Among crystals with the bcc structure: a crystal with a target elastic constant C12

Here, 13 crystals with the bcc structure are candidates. One of them should have an elastic constant C12 of 139.9 GPa, within 6.0 GPa. The candidates are calculated one by one with PBE, using GPAW.

Values of volume per atom from earlier calculations are available for all candidates. They are shown here.

| candidate | volume per atom (Å³) |
|---|---|
| Cr | 11.559 |
| Mg | 22.735 |
| Li | 20.322 |
| Na | 37.073 |
| Tl | 31.007 |
| Ta | 18.343 |
| Mo | 15.779 |
| W | 16.114 |
| Rb | 90.694 |
| Sr | 53.631 |
| In | 27.325 |
| Au | 18.214 |
| Sc | 24.781 |

Earlier results for crystals with the bcc structure show that those with a larger volume per atom mostly have a lower elastic constant C12. This is used to guide the choice.

First, Tl is calculated. The result is 25.3 GPa. The value is too low. The next candidate, Cr, has a smaller volume per atom (11.559 Å³). For it, 144.2 GPa is obtained. The crystal sought has therefore been found.